I was looking for one among 13 films with (10-10) faces with a surface energy of 0.575 J/m², to within 0.090 J/m². Each candidate was calculated in turn in UPET using PET-OMat-S.

The mean nearest-neighbour distance of each candidate was already known from earlier calculations:

| candidate | crystal structure | film | mean nearest-neighbour distance (Å) |
|---|---|---|---|
| Hf3CN2(10-10) | P-3m1 | 8.4 Å | 2.141 |
| MgTe(10-10) | NiAs type | 14.7 Å | 2.944 |
| CrGeTe2(10-10) | P-3m1 | 14.4 Å | 2.820 |
| NbN(10-10) | NiAs type | 7.5 Å | 2.171 |
| AuPdSn2(10-10) | P-3m1 | 10.8 Å | 2.750 |
| Ti2Ga(10-10) | P6_3/mmc | 15.5 Å | 2.634 |
| Hf2S(10-10) | P6_3/mmc | 8.8 Å | 2.567 |
| Al2CuIr(10-10) | P6_3mc | 10.8 Å | 2.486 |
| Zr2NbN3(10-10) | P-3m1 | 11.1 Å | 2.164 |
| TiAl3Ni2(10-10) | P-3m1 | 7.2 Å | 2.460 |
| Sc2InN3(10-10) | P-3m1 | 11.3 Å | 2.140 |
| Al3Ga3Sb3As2P(10-10) | P31m | 18.8 Å | 2.496 |
| Y2In(10-10) | P6_3/mmc | 4.6 Å | 3.140 |

Earlier results for films with (10-10) faces showed that those with a larger mean nearest-neighbour distance mostly had a lower surface energy, so I used that to guide the choice.

The first candidate was TiAl3Ni2(10-10), and its surface energy came out as 1.324 J/m². That was too high, so I took a crystal with a larger mean nearest-neighbour distance next: AuPdSn2(10-10), with a mean nearest-neighbour distance of 2.750 Å. It gave 0.546 J/m². With 0.546 J/m², AuPdSn2(10-10) met the target, and I stopped there after two runs.